To find which of 9 crystals that contain arsenic has an effective electron mass of 1.16 mₑ, within 0.02 mₑ, we run r2SCAN calculations in VASP on one candidate at a time. Before these calculations, the structures had been relaxed with a different method, LDA. Each candidate's minimum direct gap is known from earlier calculations and is shown below.

| candidate | structure | minimum direct gap (eV) |
|---|---|---|
| YAlAsP | R3m | 1.8 |
| AlGaSbAs | P3m1 | 0.8 |
| Al6Sb2As3P | Pmm2 | 1.1 |
| AlGaIn2As2P2 | Pmm2 | 1.4 |
| In3As2P | Imm2 | 0.6 |
| Ga2AsP | P3m1 | 1.1 |
| In2AsP | P3m1 | 0.7 |
| WAs2O7 | P2_1/c | 3.1 |
| Cs2YAsSe | P-6m2 | 0.4 |

In earlier results for crystals that contain arsenic, the effective electron mass mostly rises with the minimum direct gap, so a larger minimum direct gap points to a larger effective electron mass. This guides our choice. The first candidate is AlGaSbAs, with an effective electron mass of 0.17 mₑ. Since the value is too low, the next candidate has a larger minimum direct gap: YAlAsP with 1.8 eV, giving 0.52 mₑ. That is too low, so the next crystal should have a larger minimum direct gap: WAs2O7, with 3.1 eV. It gives 1.16 mₑ. This crystal meets the target within the tolerance, and the search ends after three runs.